# MgZnSe2 (R-3m): finding the pressure that gives the wanted mean nearest-neighbour distance

The mean nearest-neighbour distance of MgZnSe2 (R-3m) should come to 2.6737 Å (tolerance 0.0009 Å). The pressure is varied, and each setting is calculated with SCAN in GPAW. We can set up runs at 0, 0.5, 1 and 1.5 GPa and at no other setting.

Starting at 0 GPa, the calculation gives 2.6796 Å. So far the value is too high. Known from physics: pressure usually brings the atoms closer together. Next run uses 0.5 GPa and gives 2.6737 Å. Target reached, and the search ends after two runs.